To find which of 12 crystals that contain oxygen reaches a Fermi velocity of 3.52 ×10⁵ m/s within 0.09 ×10⁵ m/s, we ran LDA calculations in GPAW 26.7.0, one candidate at a time. The crystal structures had been relaxed with PBEsol before these calculations. Each candidate's mean atomic mass was available before the search:

```
candidate  structure  mean atomic mass (u)
NaPbO2        P4/mmm                    66
CdHgO2        P4/mmm                    86
ZnFeO2        P4/mmm                    38
Ni2SeO          R-3m                    53
Fe2SeO          R-3m                    52
MgFeO2        P4/mmm                    28
CdAgO2          R-3m                    63
KVTeO           Pmm2                    58
AgO         P4_2/mmc                    62
NaLiO2        P4/mmm                    15
CdSiCO          P3m1                    42
LiNiO2          R-3m                    24
```

The choice followed earlier results for crystals that contain oxygen, in which a higher mean atomic mass was mostly accompanied by a higher Fermi velocity.

First calculated was NaLiO2, with a Fermi velocity of 1.22 ×10⁵ m/s.

Too low. The next candidate, CdSiCO, had a higher mean atomic mass of 42 u and came out at 3.04 ×10⁵ m/s.

A linear estimate gave about 49 u for the mean atomic mass. The closest candidate left was Fe2SeO, with 52 u, and it came out at 2.28 ×10⁵ m/s.

Against the rule of thumb, Fe2SeO took the result further from the target. The mean atomic mass alone did not decide it, and we continued. Since the result was too low, we chose NaPbO2, with a higher mean atomic mass (66 u). Its result was 7.60 ×10⁵ m/s.

Joining the last two results by a straight line gave a mean atomic mass of about 55 u. We took Ni2SeO, the nearest remaining candidate at 53 u, and got 3.15 ×10⁵ m/s.

From a linear estimate through the last two results, the target lay near a mean atomic mass of 54 u. Of the candidates left, KVTeO came closest with 58 u. It gave 3.54 ×10⁵ m/s.

With 3.54 ×10⁵ m/s, KVTeO met the target of 3.52 ×10⁵ m/s. The search took six runs.